I wanted to find the biaxial strain in the (0001) plane at which Ge3N4 (P6_3/m) has a minimum direct gap of 1.3 eV, give or take 0.1 eV, and used WC in SIESTA to get there. The structures were relaxed beforehand with PBEsol, not with the method used for these values. Keep in mind that I can only compute at -1.2, 0, +1.2 and +2.4 %.

First I tried +1.2 %. That gives 1.6 eV. That is too high, and one run doesn't tell me which way to go, so I made a second run at -1.2 %. It gives 2.1 eV.

The straight line through the last two results hits the target around +2.6 %. The closest setting is +2.4 %, and that gives 1.3 eV. This one is on target: +2.4 % gives 1.3 eV. In total I needed three runs.